### Finding the biaxial strain in the (001) plane that gives CoGe2 (rutile) a target volume per atom

Which biaxial strain in the (001) plane brings the volume per atom of CoGe2 (rutile) to 17.411 Å³, within 0.030 Å³? The answer is sought with PET-OMat-S in UPET. Calculations are available only at the following settings: 0, +1, +2 and +3 %.

A first calculation at 0 % yields 17.031 Å³.
The value so far is too low. Since stretching a crystal usually gives it more volume, the next run moves to +2 %, which gives 17.423 Å³.
The search is complete, since the result now meets the target of 17.411 Å³ within the tolerance. It used two runs.